For SiGeO4 (Cm), the biaxial strain in the (100) plane was sought at which the calculated minimum direct gap equals 4.44 eV within 0.01 eV. All runs used PBE in GPAW 26.7.0. At -3, -2, -1 and 0 %, and at no other setting, runs could be performed.

A value of 4.35 eV is obtained in the first run, at 0 %. At the outermost setting the value already fell short of the target, which leaves settings on one side only. Of these, −2 % is run next, with a result of 4.41 eV. A linear estimate from the last two points puts the target near −3.0 %, so the next run is at −3 %, the closest available setting. It yields 4.44 eV. With this value inside the tolerance, the search is complete.